# Tuning the minimum direct gap of MgZn3O4 (Cm) through the biaxial strain in the (001) plane

The aim of this part of the work was to locate the biaxial strain in the (001) plane for which the minimum direct gap of MgZn3O4 (Cm) equals 1.281 eV within a tolerance of 0.020 eV. The calculations were carried out with PW91 in SIESTA. Since runs are possible only at 0, +1.5, +3 and +4.5 %, the answer is restricted to these values.

Starting at 0 %, we obtain 1.429 eV. With the first run at the edge of the range giving too high a value, the search could continue in one direction only, and the run at +1.5 % then gave 1.325 eV. Although the change went the right way, it was too small, and the next calculation was therefore made further on, at +3 %. It yields 1.215 eV. The search ended without a suitable setting. The results for the neighbouring settings +1.5 % and +3 % bracket the target of 1.281 eV, but neither lies within the tolerance. The closer of the two is +1.5 %, at 1.325 eV, and linear interpolation between them places the target at about +2.1 %.